This section looks for a maximum zone-centre phonon frequency without LO shift of 275 cm⁻¹, to within 20 cm⁻¹, among 12 crystals that contain tungsten. The maximum zone-centre phonon frequency without LO shift of each candidate is computed separately with PBEsol in the unnamed code. The following table gives each candidate with its mean nearest-neighbour distance, taken from earlier calculations.

```
candidate        mean nearest-neighbour distance (Å)
Ta3W2N5 (P-6m2)                                2.198
TaWGe (P3m1)                                   2.646
TaW2N3 (P-6m2)                                 2.188
NbWSi4 (P4/mmm)                                2.634
TaW2 (I4/mmm)                                  2.743
WMoO6 (P4/n)                                   1.811
W3Ge4 (I4/mmm)                                 2.639
TaW2N3 (P-62m)                                 2.190
TaAl2W5 (P-4m2)                                2.562
TiW2CN2 (Amm2)                                 2.149
LuWO4 (Cmmm)                                   1.988
NiW (R-3m)                                     2.646
```

The choice is guided by earlier results for crystals that contain tungsten, in which a larger mean nearest-neighbour distance mostly coincides with a lower maximum zone-centre phonon frequency without LO shift.

A first calculation for TaW2N3 (P-6m2) gives 513 cm⁻¹. The value is too high, so we turn to TaAl2W5, whose mean nearest-neighbour distance is larger at 2.562 Å. Its result is 346 cm⁻¹. Joining the last two results by a straight line gives about 2.721 Å as the mean nearest-neighbour distance for the target. TaW2, with 2.743 Å, is nearest among those left and gives 210 cm⁻¹. The value is too low, so we turn to TaWGe, whose mean nearest-neighbour distance is smaller at 2.646 Å. Its result is 251 cm⁻¹. A straight line through the last two results puts the target at a mean nearest-neighbour distance of about 2.589 Å. Of the remaining candidates, NbWSi4 comes nearest (2.634 Å) and gives 407 cm⁻¹. This is too high, so a crystal with a larger mean nearest-neighbour distance is next: W3Ge4, with a mean nearest-neighbour distance of 2.639 Å. It gives 265 cm⁻¹. This result lies within the tolerance, so this crystal is the one looked for.